For Mg2Ge (antifluorite), the compressive stress along z is sought at which the band gap equals 0.31 eV within a tolerance of 0.01 eV. The calculations are done with r2SCAN in the unnamed code. A run may be performed at each of the settings -5, -3, -1 and 0 GPa, but at no other setting.

A first run is made at 0 GPa. It gives 0.44 eV. The first run, at the extreme setting, gave a value that was too high, which leaves only one direction open. The run at -3 GPa comes next and yields 0.36 eV. A linear estimate from the last two results places the target at about -4.9 GPa. The closest setting available, -5 GPa, gives 0.31 eV. This lies within the tolerance of the target value, and no further runs are needed.

The following table records each of the runs described above, in the order in which they were made.

| stress (GPa) | band gap (eV) |
|---|---|
| 0 | 0.44 |
| -3 | 0.36 |
| -5 | 0.31 |